Adjustment of strain along [0001] under uniaxial stress to reach a chosen density for BN (wurtzite)

The question addressed here is at which strain along [0001] under uniaxial stress the density of BN (wurtzite) equals 3.42 g/cm³ to within 0.01 g/cm³. Calculations with PET-MAD-S 1.6 in UPET are used to answer it. The available runs are restricted to the settings 0, +1.2, +2.4 and +3.6 %.

At 0 %, the first run yields 3.50 g/cm³.

It is known that stretching a crystal usually lowers its density. With the present value too high, the appropriate next setting is +2.4 %, and it gives 3.42 g/cm³.

The value is within the tolerance of the target, so the search stops here, after two runs in total.